To identify a crystal with a minimum direct gap of 0.67 eV (tolerance 0.10 eV) among 13 crystals of space group Immm, candidates were calculated sequentially with r2SCAN in VASP. The input structures were relaxed with PBE prior to this work. The following table lists the candidates with their mean atomic masses, which are known beforehand.

| candidate | mean atomic mass (u) |
|---|---|
| YGa4N5 | 44 |
| CsFeS2 | 63 |
| TiGe3O8 | 33 |
| Si3GeO8 | 24 |
| Pb3TeSe2 | 151 |
| Zr3GeO8 | 40 |
| Sr2PdO3 | 55 |
| LuSc2N3 | 51 |
| YAl4N5 | 27 |
| ZrHf2O6 | 60 |
| Sc4InN5 | 36 |
| YIn4N5 | 62 |
| Sc2BiN3 | 57 |

Among crystals of space group Immm, a higher mean atomic mass has mostly been found together with a smaller minimum direct gap in earlier results. This trend is used to select candidates. The search starts with CsFeS2, which gives 1.58 eV. The result exceeds the target. The next candidate has a higher mean atomic mass: Pb3TeSe2 (151 u), which gives 0.72 eV. This is the required crystal. The search is complete after two runs.